Here is how I looked for the strain along [1-100] under uniaxial stress that brings the uniaxial stress of Ti2CN (R-3m) to 7.551 GPa, within 0.800 GPa. All runs used GFN1-xTB in tblite. Runs are possible at -2.4, -1.2, +1.2 and +2.4 % and at no setting in between.

Starting at +1.2 %, the calculation gave 3.759 GPa. With the current value too low, and given that more stretching needs more tensile stress, the sensible next step was +2.4 %. It produced 7.252 GPa. This lands close enough to the target of 7.551 GPa, and the search ended after two runs.